We have 11 crystals of four elements and want one whose effective electron mass is 0.19 mₑ, give or take 0.03 mₑ. The effective electron mass is calculated with VASP 6.6.1 at the r2SCAN level, one crystal at a time.

Earlier calculations give the minimum direct gap for every candidate, as shown here.

```
candidate	minimum direct gap (eV)
La3AgSiS7 (P6_3)	2.40
Al4AsP2N (R3m)	0.33
Ca2ScTaO6 (Fm-3m)	3.71
Zr2HfSiO8 (Immm)	3.06
AlInB2N4 (P3m1)	1.26
ZnCd2HgTe4 (Pm)	0.75
Ba2BiSbO6 (Fm-3m)	3.35
SrSc2B2O7 (R32)	4.97
BaCaTi2O6 (Fm-3m)	2.25
TaPb2BiO6 (R-3)	2.30
Ba4ZrHf3S12 (P-1)	1.50
```

In earlier results for crystals of four elements, the minimum direct gap and the effective electron mass mostly rise together, with a larger minimum direct gap going with a larger effective electron mass. This tells us which candidate to pick. The first candidate is Ca2ScTaO6. Its effective electron mass comes out as 0.56 mₑ. Since the value is too high, we look for a smaller minimum direct gap. TaPb2BiO6 has 2.30 eV, and its result is 0.66 mₑ. The result for TaPb2BiO6 has moved away from the target, against the rule of thumb, so minimum direct gap is not all that counts. We carry on with the search. Since the value is too high, we look for a smaller minimum direct gap. Al4AsP2N has 0.33 eV, and its result is 0.19 mₑ. That is close enough to the target of 0.19 mₑ, so the search ends with this crystal.